The aim was to find the strain along [100] under uniaxial stress at which the volume per atom of WMo3Te8 (Imm2) reached 25.29 Å³, within 0.02 Å³. This was answered with rev-vdW-DF2 calculations in VASP. The set of settings was fixed in advance at -1, -0.5, 0, +0.5 and +1 %, so runs could be made at these values only.

The first run, at 0 %, gave 25.38 Å³. The value so far was too high. Since stretching a crystal usually gives it more volume, the next run used -1 %, which gave 25.22 Å³.

The last two runs, joined by a straight line, met the target near -0.56 %. The next run used -0.5 %, as near as was available, and gave 25.30 Å³. The result fell within the tolerance, and no further runs were needed.

The runs were made in the following order.

\begin{tabular}{lr}
\hline
strain (\%) & volume per atom (Å³) \\
\hline
0 & 25.38 \\
-1 & 25.22 \\
-0.5 & 25.30 \\
\hline
\end{tabular}